How to find the strain along [001] under uniaxial stress that gives Si (diamond) a wanted volume per atom

Here we search for the strain along [001] under uniaxial stress that gives Si (diamond) a volume per atom of 20.25 Å³, with a tolerance of 0.02 Å³, by running SCC-DFTB calculations in DFTB+ 25.1. Runs are available at -2, -1, 0, +1 and +2 % and at no other settings.

Starting at 0 %, the calculation returns 20.34 Å³. It helps to recall that stretching a crystal usually gives it more volume. With the value too high, this points us toward -1 %, which gives 20.26 Å³. We are now close enough to the target of 20.25 Å³, and the search is complete after two runs.